Screening of gallium-doped crystals by substitution energy

Calculations with PBEsol in Quantum ESPRESSO were performed for one candidate at a time, in order to identify among 12 gallium-doped crystals one whose substitution energy is 2.0 eV, within 0.2 eV. The candidates are listed below together with their change in volume per atom, as determined in earlier calculations.

| candidate | crystal structure | defect | change in volume (%) |
|---|---|---|---|
| HgPtSn | half-Heusler | Ga-doped, cell of 24 atoms | 0.94 |
| NiSi2 | fluorite | Ga-doped, cell of 24 atoms | 0.11 |
| SiGe5N8 | R-3m | Ga-doped, cell of 28 atoms | 0.69 |
| MnMoO4 | P2/c | Ga-doped, cell of 24 atoms | -1.71 |
| Sc3InN4 | C2/m | Ga-doped, cell of 32 atoms | -1.57 |
| HfTiSi2C4 | P3m1 | Ga-doped, cell of 32 atoms | 1.14 |
| AlF3 | R-3c | Ga-doped, cell of 32 atoms | 0.67 |
| LiNbO3 | R3c | Ga-doped, cell of 40 atoms | -0.41 |
| AlCoO3 | R-3 | Ga-doped, cell of 40 atoms | 0.81 |
| Ti5Si3 | P6_3/mcm | Ga-doped, cell of 32 atoms | 0.52 |
| Cd2HgSeS2 | P3m1 | Ga-doped, cell of 24 atoms | -0.43 |
| CdAs2 | I4_122 | Ga-doped, cell of 24 atoms | -0.80 |

For gallium-doped crystals, earlier results indicate that the substitution energy is mostly higher where the change in volume per atom is larger. This was taken into account when the candidates were chosen.

1. The first candidate is Ga-doped Ti5Si3, whose substitution energy was calculated as 1.0 eV.
2. As the value fell short of the target, Ga-doped HgPtSn, whose change in volume per atom is larger at 0.94 %, was calculated next and gave 0.6 eV.
3. Contrary to expectation, the result for Ga-doped HgPtSn lies further from the target, so the change in volume per atom alone is not decisive. Further candidates were then calculated. As the value fell short of the target, Ga-doped HfTiSi2C4, whose change in volume per atom is larger at 1.14 %, was calculated next and gave 2.0 eV.

Since the result corresponds to the target of 2.0 eV, this crystal was taken as the one sought.